Exercise: which of 9 crystals that contain nitrogen has a density of 9.354 g/cm³, within 0.300 g/cm³? The density is calculated with AM05 in VASP, one candidate at a time. We start from the mean atomic mass, which is known for all candidates:

\begin{tabular}{lr}
\hline
candidate & mean atomic mass (u) \\
\hline
Nb4WC2N3 (P-6m2) & 62.15 \\
ZrTiN2 (P4/mmm) & 41.78 \\
ScHfN2 (P4/mmm) & 62.87 \\
W3MoN4 (P-6m2) & 87.94 \\
AlGaPN (Pmm2) & 35.42 \\
B3P2N (Imm2) & 18.06 \\
TiWCN (R3m) & 64.43 \\
ZrN (rock salt) & 52.62 \\
ZrInCN (P4/mmm) & 58.02 \\
\hline
\end{tabular}

Earlier results for crystals that contain nitrogen show that those with a higher mean atomic mass mostly have a higher density. We use this to choose the next candidate.

1. We start with TiWCN. The result is 10.872 g/cm³.
2. The result lies above the target. So we turn to ZrN, which has a lower mean atomic mass of 52.62 u. Its value is 7.422 g/cm³.
3. A linear estimate from the last two results gives a mean atomic mass of about 59.23 u. Among the crystals left, ZrInCN is nearest, at 58.02 u. There we get 7.522 g/cm³.
4. The value is below the target. The next candidate should have a higher mean atomic mass. We take ScHfN2, whose mean atomic mass is 62.87 u. The result is 9.353 g/cm³.

This is the crystal sought. We found it after four runs.